Among 8 tungsten vacancies, we look for one with a defect formation energy of 3.498 eV within 0.200 eV. PET-OMAD-S calculations in UPET 0.3.1 handle one candidate after the other. Each candidate already has a maximum shift of a host atom from earlier calculations. The table collects these values.

```
candidate  crystal structure                                                          defect  max. shift of a host atom (Å)
ReWO6                 P4/mmm                                     W vacancy, cell of 31 atoms                          0.080
WSi2                  P6_222                                     W vacancy, cell of 26 atoms                          0.107
WMoC                   I-4m2                                     W vacancy, cell of 29 atoms                          0.114
TaWSi4                  C2/m                                     W vacancy, cell of 35 atoms                          0.067
WMoC2                   Pmm2                                     W vacancy, cell of 31 atoms                          0.089
WSiC2                   P3m1                                     W vacancy, cell of 35 atoms                          0.139
HfW5N6                 P-31m                       W vacancy (site 3 of 3), cell of 35 atoms                          0.144
TaNbW5Mo                 R3m  W vacancy (next to 1 Mo, 1 Nb, 3 Ta and 9 W), cell of 31 atoms                          0.065
```

Among tungsten vacancies, a larger maximum shift of a host atom mostly goes with a lower defect formation energy, according to earlier results. The search uses this to pick candidates.

We start with the W vacancy in ReWO6, whose defect formation energy comes out as 14.905 eV.

To bring the value down, the next candidate is the W vacancy in HfW5N6, with a larger maximum shift of a host atom of 0.144 Å. It gives -0.499 eV.

The result falls short of the target. We pick the W vacancy in WSi2, with a smaller maximum shift of a host atom of 0.107 Å, and obtain 1.327 eV.

To raise the value, the next candidate is the W vacancy in WMoC2, with a smaller maximum shift of a host atom of 0.089 Å. It gives 5.224 eV.

The results so far and the search rule suggest that the wanted crystal should have a maximum shift of a host atom between 0.089 Å and 0.107 Å. No untried candidate falls in this range, so the search stops here. Across four runs, the closest value is 5.224 eV, for the W vacancy in WMoC2.